### Biaxial strain in the (001) plane required for a target strain normal to the plane in ScTaH2 (Pmmm)

Calculations with PBEsol, carried out in VASP 6.6.1, were used to determine the biaxial strain in the (001) plane at which the strain normal to the plane of ScTaH2 (Pmmm) equals -1.35 % within 0.10 %. Results exist for the settings -1.5, -0.75, +0.75 and +1.5 % only. Intermediate settings were not computed.

The first run, at -0.75 %, gives 0.62 %.

As a crystal that is stretched in a plane usually gets thinner across it, and the value obtained so far was too high, the search continued with +0.75 %. The result was -0.65 %.

A straight line through the last two runs reaches the target at about +1.58 %. The nearest available setting is +1.5 %, which gives -1.33 %.

This value lies within the tolerance of the target, and the search stops after three runs.